**Locating a target work function among films with (100) faces that contain gold**

Suppose we need a crystal with a work function of 4.951 eV, within 0.080 eV, from a set of 14 films with (100) faces that contain gold. Calculations with PBEsol in Quantum ESPRESSO 7.5 are done for one candidate after another. Earlier calculations give the mean nearest-neighbour distance for every candidate, as listed in the following table.

```
candidate        crystal structure                    film  mean nearest-neighbour distance (Å)
Au3PdPt(100)                     –  8 Å, Pt at the surface                               2.7341
Co2AuRe3B3(100)                  –  8 Å, Au at the surface                               2.1544
Ca2Au2Pb(100)               P4/mbm                   7.9 Å                               2.9360
K2Ag2Au(100)                     –  7 Å, Ag at the surface                               2.9361
CuAu3Sn4(100)                 C2/m                   5.4 Å                               2.6529
CoAu3Pd(100)                     –  8 Å, Co at the surface                               2.6390
Y3AuPt(100)                      –  8 Å, Pt at the surface                               2.8275
Cu2AgAuSn2(100)               I4mm                   6.2 Å                               2.6337
Ni3AuPd(100)                     –  7 Å, Au at the surface                               2.4905
Y3CuAu(100)                      –  8 Å, Cu at the surface                               2.8177
InAu3(100)                    Pmmn                   9.4 Å                               2.8996
SrAu2As2(100)               P4/nmm                   4.5 Å                               2.6505
In4Au(100)                    C2/m                   6.1 Å                               2.8206
AgAu3Pd(100)                     –  8 Å, Ag at the surface                               2.7912
```

The choice is guided by a trend seen in earlier results for films with (100) faces that contain gold: a larger mean nearest-neighbour distance mostly comes with a smaller work function.

For Au3PdPt(100), the first candidate, the result is 5.598 eV.

The result is too high. Following the rule of thumb, we pick InAu3(100), which has a larger mean nearest-neighbour distance of 2.8996 Å, and obtain 4.922 eV.

This is the crystal we wanted, and the search ended after two runs.